Selection of a crystal from crystals of space group R3m that contain carbon by its Young's modulus

The aim is to find which of 11 crystals of space group R3m that contain carbon has a Young's modulus of 172.57 GPa within 10.00 GPa. Calculations with PET-MAD-S 1.6 in UPET 0.3.1 treat the candidates one after the other.

Earlier calculations provide the formation energy of each candidate, listed in the following table.

```
candidate	formation energy (eV/atom)
MgSnTeC	0.46
VWCN	-0.43
Si4Ge3SnC8	0.12
Si9C	0.19
Hf2Nb2VC5	-0.83
Ti2V2WC5	-0.64
HfTi3As3C	-0.91
VGaC2	0.26
ZrGeSn3C3	0.56
TiAlCN	-1.03
Zr3HfCN3	-1.77
```

The choice of candidates follows a trend seen in earlier results for crystals of space group R3m that contain carbon. In these, a higher formation energy usually comes with a lower Young's modulus.

Ti2V2WC5 comes first, with a calculated Young's modulus of 417.96 GPa. A higher formation energy should lower the result, so we calculate ZrGeSn3C3, with 0.56 eV/atom, and find 107.26 GPa. From a straight line through the two most recent results, the target corresponds to a formation energy of about 0.31 eV/atom. The closest remaining crystal is VGaC2 (0.26 eV/atom), with a result of 174.16 GPa. This makes it the crystal sought, and the search stops here.